My aim was to find the biaxial strain in the (001) plane for which the in-plane stress of Si4Ge3C (P-43m) comes to −2.4 GPa with an accuracy of 0.5 GPa. I did this with PET-MAD-S 1.6 in UPET. The settings available to me were -3, -1.5, +1.5 and +3 %, and no others.

The first calculation was at −3 %, and the result was −5.6 GPa. Because more stretching needs more tensile stress, and my value was too low, I tried −1.5 % next and obtained −2.7 GPa. That is close enough to the target of −2.4 GPa, and the search ended after two runs.